Search among 12 crystals of two elements for a band gap of 1.992 eV, tolerance 0.200 eV. Method: HSEsol in VASP 6.6.1, one candidate per run. The input structures had already been relaxed using PBEsol. The search starts from the known mean atomic mass of each crystal, listed here.

| candidate | structure | mean atomic mass (u) |
|---|---|---|
| PbTe | P6_3/mmc | 167 |
| ZrO2 | I4_1/amd | 41 |
| SiSn | wurtzite | 73 |
| YS | rock salt | 60 |
| InN | WC type | 64 |
| Sb2O3 | Pccn | 58 |
| ZnS | wurtzite | 49 |
| AlAs | zinc blende | 51 |
| ZnSe | rock salt | 72 |
| In2O3 | P-3m1 | 56 |
| HfO2 | I4_1/amd | 70 |
| AlSb | zinc blende | 74 |

In earlier results for crystals of two elements, mean atomic mass and band gap mostly move in opposite directions. A higher mean atomic mass points to a smaller band gap. The next candidate is picked on that basis.

1. Start: InN, with a band gap of 0.000 eV.
2. Too low. We choose ZnS, with a lower mean atomic mass of 49 u. It gives 3.393 eV.
3. The last two results, on a straight line, point to a mean atomic mass of about 55 u. In2O3 (56 u) is nearest and gives 2.088 eV.

This crystal fits the target 1.992 eV. The search ends here, after three runs.